For Si3GeO8 (Pmmm), the question is what share of Si replaced by Sn gives a lattice parameter a of 2.7828 Å, within 0.0200 Å. Runs at different settings were calculated in LAMMPS 22 Jul 2025 with rigid-ion Morse. It should be kept in mind that runs are possible only at 0, 33.3, 66.7 and 100 %.

The first run, at 100 %, gives 3.0986 Å.

Since the first result was too high and it came from the setting at the very end of the range, the search had to move in the only direction left. This led to 66.7 %, which gave 3.0195 Å.

The direction was right, but the step was not large enough, so 0 % is tried next and gives 2.7837 Å.

The result is within the tolerance, so the search is complete after three runs.

For reference, the runs described so far are summarised below in the order in which they were done.

```
share replaced (%)   a (Å)
100                 3.0986
66.7                3.0195
0                   2.7837
```